We searched for the biaxial strain in the (100) plane that brings the density of AgGaS2 (I-42d) to 4.76 g/cm³ within 0.01 g/cm³, calculating each setting with PBEsol in VASP. The available runs are restricted to 0, +1.2, +2.4 and +3.6 %, and intermediate settings were not computed.

Starting at +2.4 %, we obtain 4.73 g/cm³. It is known that stretching a crystal usually lowers its density. As the value so far is too low, the search turned to 0 %, where the result was 4.80 g/cm³.

By a linear estimate from the last two results the target lies near +1.4 %, so the next run was at +1.2 %, the closest available, giving 4.76 g/cm³. With this the target of 4.76 g/cm³ is met within the tolerance, and the search is complete.